Question: which of 8 crystals of space group R3 that contain oxygen reaches an effective electron mass of 0.27 mₑ, within 0.01 mₑ? I compute candidates one by one using LDA in CP2K. Before these calculations, all structures were relaxed with PBEsol. Earlier calculations supply the following minimum direct gaps for the candidates.

| candidate | minimum direct gap (eV) |
|---|---|
| Ga2InBiO6 | 2.4 |
| YScGa2O6 | 3.5 |
| MgCdSn2O6 | 1.7 |
| Al3GaO6 | 4.8 |
| Sc3InO6 | 3.9 |
| AlGa3O6 | 3.4 |
| YIn3O6 | 2.0 |
| Al3InO6 | 3.7 |

For crystals of space group R3 that contain oxygen, earlier results show minimum direct gap and effective electron mass mostly rising together: a larger minimum direct gap usually means a larger effective electron mass. I pick candidates accordingly.

The search begins with Al3InO6, with an effective electron mass of 0.36 mₑ. That is too high, so I turn to a crystal with a smaller minimum direct gap: AlGa3O6, at 3.4 eV. It gives 0.27 mₑ. The result is close enough to 0.27 mₑ. I take this crystal as the answer.